Goal: find the thickness of a film with (110) faces that brings the minimum direct gap of CdO (zinc blende) to 0.357 eV within 0.030 eV, using PBE calculations in GPAW with local orbitals. The geometries come from an earlier relaxation with LDA. Only the following settings can be run: 3.5, 7.1, 10.6 and 14.2 Å.

My first setting was 3.5 Å, which gives 1.048 eV.

The first run was at the end of the setting range, and its value was too high. With only one direction left, I moved to 7.1 Å, which gave 0.644 eV.

The direction was right, but the step was too short. The next run is at 10.6 Å, with 0.464 eV.

That step went the right way but not far enough, so I moved on to 14.2 Å. It gives 0.352 eV.

The result is within tolerance of the target, so no further runs are needed. Total: four runs.